Using MACE-MPA-0+D3(BJ) in MACE 0.3.16, we look for the biaxial strain in the (0001) plane that brings the maximum zone-centre phonon frequency without LO shift of ZrTiS4 (P-3m1) to 359.8 cm⁻¹, within 2.0 cm⁻¹. What we have to work with is a fixed set of settings, namely -2.4, -1.2, 0, +1.2 and +2.4 %.

Our opening run at 0 % yields 343.7 cm⁻¹. That's below the target. Since one run can't tell us the direction, we add a run at +1.2 %, which gives 335.1 cm⁻¹. From the last two runs, a straight line suggests about −2.2 %. So −2.4 % is next, being the nearest we have, and it comes out at 364.3 cm⁻¹. With the target bracketed by −2.4 % and 0 %, −1.2 % is the natural next setting. It gives 353.5 cm⁻¹. So −2.4 % and −1.2 % sit next to each other in the list of settings, and the target, 359.8 cm⁻¹, falls between their results, yet neither is close enough. The best we can do is −2.4 %, which gives 364.3 cm⁻¹. Drawing a straight line between the two results, the target would be reached at about −1.9 %.